**Setting the basal-plane product of resistivity and mean free path of MoSi2 (I4/mmm) by varying the pressure**

Using PBEsol in VASP, we search for the pressure at which the basal-plane product of resistivity and mean free path of MoSi2 (I4/mmm) equals 55.6 ×10⁻¹⁶ Ω m², give or take 0.2 ×10⁻¹⁶ Ω m². Calculations are available only at 0, 3, 6, 9 and 12 GPa, so the answer has to be one of these settings.

The search opens with a run at 0 GPa, which gives 58.8 ×10⁻¹⁶ Ω m².
The first run used a setting at the end of the available range, and its result was too high. Only settings on one side therefore remain, and the next to try is 3 GPa, which gives 57.3 ×10⁻¹⁶ Ω m².
Drawing a straight line through the last two results, we expect the target near 6.4 GPa. We therefore run at 6 GPa, the closest available setting, and obtain 56.2 ×10⁻¹⁶ Ω m².
A straight line through the last two runs reaches the target at about 7.6 GPa. The nearest available setting is 9 GPa, which gives 55.3 ×10⁻¹⁶ Ω m².
No available setting meets the tolerance. The neighbouring settings 6 GPa and 9 GPa bracket 55.6 ×10⁻¹⁶ Ω m², yet both miss it. 9 GPa comes closest, with 55.3 ×10⁻¹⁶ Ω m², and linear interpolation puts the target at roughly 8.0 GPa.